We want to find the pressure at which MgHgTe2 (I-42d) has a volume per atom of 32.44 Å³, to within 0.10 Å³. The calculations are done with PET-OMAD-S in UPET 0.3.1. In this protocol, the allowed settings are fixed to 0, 1, 2 and 3 GPa. Intermediate settings cannot be run.

At 0 GPa, the first calculation gives 33.95 Å³. Known from physics: pressure lowers the volume per atom. With the current value too high, the search moves to 2 GPa and obtains 32.40 Å³. With this, the target of 32.44 Å³ is met within the tolerance, and the search stops. For reference, interpolation between the runs gives about 1.95 GPa for exactly 32.44 Å³.